Which of the crystals of space group Pmmn has the wanted Young's modulus

The target is a Young's modulus of 98.5 GPa, with a tolerance of 10.0 GPa. The candidates are 8 crystals of space group Pmmn. The Young's modulus comes from MACE-MPA-0 calculations in MACE, one crystal at a time.

Earlier calculations provide these values of the mean nearest-neighbour distance:

| candidate | mean nearest-neighbour distance (Å) |
|---|---|
| Li6BiSb | 2.8510 |
| ZrNbC2 | 2.2752 |
| HfNb3C4 | 2.2555 |
| Ru3Sb | 2.7350 |
| VCu3 | 2.5665 |
| Cs3AgGe4 | 3.0301 |
| ScBO3 | 1.4805 |
| TiAgPd2 | 2.7844 |

For crystals of space group Pmmn, the Young's modulus mostly falls as the mean nearest-neighbour distance rises. Earlier results show this. The choice of the next candidate follows it. Starting with Cs3AgGe4 gives 20.3 GPa. Too low. TiAgPd2 is chosen next for its smaller mean nearest-neighbour distance of 2.7844 Å. The result is 130.2 GPa. A straight line through the last two results puts the target at a mean nearest-neighbour distance of about 2.8553 Å. Of the candidates left, Li6BiSb comes nearest, with 2.8510 Å. It gives 59.4 GPa. Search closed without a match after three runs. The results so far and the search rule put the wanted mean nearest-neighbour distance between 2.7844 Å and 2.8510 Å. No untried candidate has a mean nearest-neighbour distance in that interval. The closest result was that of TiAgPd2, at 130.2 GPa.